Finding a crystal with a set maximum zone-centre phonon frequency without LO shift among crystals of space group P6_3/mmc

Aim: among 12 crystals of space group P6_3/mmc, find one with a maximum zone-centre phonon frequency without LO shift of 236.24 cm⁻¹ (tolerance 30.00 cm⁻¹). Each candidate is calculated in turn with PBEsol, using VASP 6.6.1.

Earlier calculations already give the mean nearest-neighbour distance of every candidate. Listed below.

| candidate | mean nearest-neighbour distance (Å) |
|---|---|
| LiAlO2 | 1.7992 |
| Na2S | 2.8213 |
| Co | 2.4399 |
| ScAl3C3 | 2.0597 |
| TaBeSi | 2.2965 |
| CsLiS | 2.8168 |
| Cs3AuS | 3.3821 |
| LaAlO3 | 1.9646 |
| OsB2 | 1.9737 |
| AlAgO2 | 1.9617 |
| KNbO2 | 2.2574 |
| Zr2SN2 | 2.2566 |

In earlier results for crystals of space group P6_3/mmc, a lower maximum zone-centre phonon frequency without LO shift was mostly found together with a larger mean nearest-neighbour distance. This steers the choice. First candidate: OsB2, maximum zone-centre phonon frequency without LO shift 726.02 cm⁻¹. Result above target. Next candidate Na2S, whose mean nearest-neighbour distance of 2.8213 Å is larger. It gives 276.64 cm⁻¹. Since the last result is too high, tried Cs3AuS (a larger mean nearest-neighbour distance, 3.3821 Å) and got 226.74 cm⁻¹. This is the crystal sought (target 236.24 cm⁻¹). Search stopped after three runs.